## A crystal with a chosen effective hole mass from among crystals that contain tellurium

The task is to find one of 9 crystals that contain tellurium whose effective hole mass is 0.486 mₑ, within 0.020 mₑ. The effective hole mass is obtained from calculations with TASK in GPAW, made for a single candidate at a time. It should be said that the structures were not relaxed in these calculations but had been relaxed beforehand with PBE. The table below gives the band gap of every candidate, taken from earlier calculations.

```
candidate      structure  band gap (eV)
ScBiSb2Te4Se2         Pm           1.23
Sc2BiSbTe4Se2         Pm           0.95
Cd5Pb3Te8             Cm           1.86
ZnHgTeSe             R3m           0.43
Cd5Hg3Te8             Cm           0.88
ZnPbTeSe             R3m           1.66
InGe2SbTe5            Cm           0.47
Be2TeS             P-4m2           2.69
BiSb3Te4Se2           Pm           0.97
```

In earlier results for crystals that contain tellurium, the band gap and the effective hole mass have mostly risen together, so that a larger band gap points to a larger effective hole mass. This serves as a guide for the search. The first candidate is InGe2SbTe5, whose effective hole mass comes out as 0.291 mₑ. As the last result is too low, we move to ScBiSb2Te4Se2, whose band gap is larger at 1.23 eV, and obtain 0.477 mₑ. This is the crystal that was sought, and the search ends here.